The workflow calculates the formation energy of 11 crystals that contain tungsten, one at a time. It stops when a result lies within 0.080 eV/atom of -0.973 eV/atom. The calculations use r2SCAN+rVV10 in the unnamed plane-wave code. The mean atomic mass of every candidate is already known and is listed below.

```
candidate     structure  mean atomic mass (u)
Nb2WTe2Se2S2       P3m1                    94
WMo2O9             Cmmm                    43
WMo2Te2Se2S2       P3m1                    95
In8WSe6S           P3m1                   101
Ti2WSe6            C2/m                    84
WMoTe4               Cm                   132
W4TeSe7              Cm                   118
WMo3Te8           P-6m2                   124
CuW              P4/mmm                   124
WO3              P4/ncc                    58
VWB4               Pmma                    46
```

The choice of candidates is guided by earlier results for crystals that contain tungsten. In these, the formation energy is mostly higher when the mean atomic mass is higher.

The first candidate is WMo3Te8. Its formation energy comes out as -0.250 eV/atom.

The result lies above the target. The search moves to a lower mean atomic mass. The next candidate is WMo2Te2Se2S2, with 95 u. It yields -0.616 eV/atom.

A linear estimate from the last two results points to a mean atomic mass of about 67 u. The closest remaining candidate is WO3, with 58 u. Its result is -2.324 eV/atom.

The linear estimate through the last two points is a mean atomic mass of about 87 u. No remaining candidate matches it exactly. Ti2WSe6 is nearest, at 84 u, and gives -0.968 eV/atom.

The target of -0.973 eV/atom is met by this crystal. The search stops after four runs.